## Screening crystals that contain niobium for a target formation energy

Which of these 10 crystals that contain niobium has a formation energy of -2.5346 eV/atom, within 0.1000 eV/atom? I calculated the formation energy one candidate at a time with PBE in Quantum ESPRESSO 7.5. For each candidate, the mean nearest-neighbour distance from earlier calculations is as follows.

| candidate | structure | mean nearest-neighbour distance (Å) |
|---|---|---|
| LiNbO3 | R-3c | 1.99 |
| NaNbO3 | Cmcm | 2.10 |
| NbPbO3 | cubic perovskite | 2.21 |
| Nb2WMo3 | P3m1 | 2.77 |
| TaNbCN | Pmm2 | 2.25 |
| KNbH3 | cubic perovskite | 2.15 |
| NbWMo6 | Pmmm | 2.74 |
| NbReP | Pnma | 2.51 |
| Nb2IrWO8 | Cmm2 | 2.00 |
| Nb2WMoO8 | Cmm2 | 2.01 |

Earlier results for crystals that contain niobium show that those with a larger mean nearest-neighbour distance mostly have a higher formation energy as well. That guides which candidate to try.

NbReP goes first and comes out at -0.5517 eV/atom. The result is above the target, so the next candidate should have a smaller mean nearest-neighbour distance. LiNbO3 has 1.99 Å and comes out at -2.5551 eV/atom. This result fits, so this crystal is the answer and the search ends.